Here the volume per atom of MoO3 (Cmcm) should come out at 12.34 Å³, within 0.04 Å³. The unknown is the biaxial strain in the (100) plane. We search for it with rev-vdW-DF2 runs in VASP 6.6.1. Calculations can be run at -1.6, -0.8, 0, +0.8 and +1.6 %, and at no other setting.

At 0 %, the starting point, the value is 12.72 Å³.
So far the value is too high. Since stretching a crystal usually gives it more volume, the search moves to -1.6 %. The result is 12.35 Å³.
The result falls within the tolerance. No further runs are needed.